Exercise: the minimum direct gap of SiSn (P6_3mc) as a function of the biaxial strain in the (0001) plane

Using the unnamed code and r2SCAN+D3(BJ)+SOC, we search for the biaxial strain in the (0001) plane at which SiSn (P6_3mc) reaches a minimum direct gap of 0.66 eV within 0.01 eV. Calculations are available only at the following settings: -1.5, -1, -0.5 and 0 %.

We begin at 0 % and obtain 0.58 eV.
Since the opening run sat at an end of the available settings and fell short of the target, the search can move in one direction only. The next candidate is −1 %, which yields 0.74 eV.
A straight line through the last two runs reaches the target at about −0.50 %. The nearest available setting is −0.5 %, which gives 0.66 eV.
We have reached the target of 0.66 eV within the tolerance, so we stop.